## Which of the crystals that contain lutetium has the wanted maximum atomic spin moment

Task: among 11 crystals that contain lutetium, find one with a maximum atomic spin moment of 2.336 μB, within 0.200 μB. Each candidate is calculated in turn with PBEsol in VASP 6.6.1. The volume per atom of every candidate is known from earlier calculations. Here they are.

| candidate | structure | volume per atom (Å³) |
|---|---|---|
| Lu2In3Co | P6_3/mmc | 20.6 |
| CeLu2H9 | P-3m1 | 8.2 |
| LuMn2Sb2 | P-3m1 | 22.1 |
| SmLuTe2 | R-3m | 28.8 |
| LuCo5 | P6/mmm | 12.8 |
| LuMn2 | cubic Laves | 14.4 |
| GdLuTe2 | R-3m | 27.7 |
| Lu2YTiO6 | R32 | 13.2 |
| LuCo2 | cubic Laves | 14.0 |
| DyLuFe4 | F-43m | 14.5 |
| LuVCd | Fmm2 | 20.4 |

We choose by volume per atom. For crystals that contain lutetium, a larger volume per atom has mostly gone with a larger maximum atomic spin moment.

1. The calculation for Lu2YTiO6 comes first. It gives a maximum atomic spin moment of 0.762 μB.
2. The value is too low. A larger volume per atom should help, so we try LuVCd (20.4 Å³). It gives 2.383 μB.

This meets the target. LuVCd has 2.383 μB.